We look for the biaxial strain in the (100) plane at which YFe2B2 (I4/mmm) has a mean nearest-neighbour distance of 2.1724 Å. A difference of 0.0030 Å is allowed. The runs use PBE in VASP. The available settings are -4.5, -3, -1.5 and 0 %. Runs at any other setting are not possible.

Our first calculation is at 0 %. It yields 2.1905 Å. From physics we know that stretching a crystal usually moves its atoms apart. The current value is too high, so we move to -3 %. The result is 2.1508 Å. By a straight line through the last two runs, the target lies near -1.4 %. The nearest setting is -1.5 %. It yields 2.1704 Å. The value matches 2.1724 Å within the tolerance, and no further run is needed.